Using PBE in VASP, we search for the biaxial strain in the (001) plane at which the density of Ni4Pt4Si7Ge (Pm) equals 9.792 g/cm³ to within 0.020 g/cm³. The calculations, however, can be carried out only at -3.6, -2.4, -1.2 and 0 %, so any answer has to come from among these settings.

At 0 %, the first calculation gives a value of 9.507 g/cm³. We know that stretching a crystal usually lowers its density. With the current value too low, this points us toward −1.2 %, and the run there gives 9.651 g/cm³. By a linear estimate from the last two runs, the target should lie at about −2.4 %. The run at −2.4 %, the nearest setting available, gives 9.791 g/cm³. That falls within the tolerance, so no further runs are needed, and the search is complete after three runs.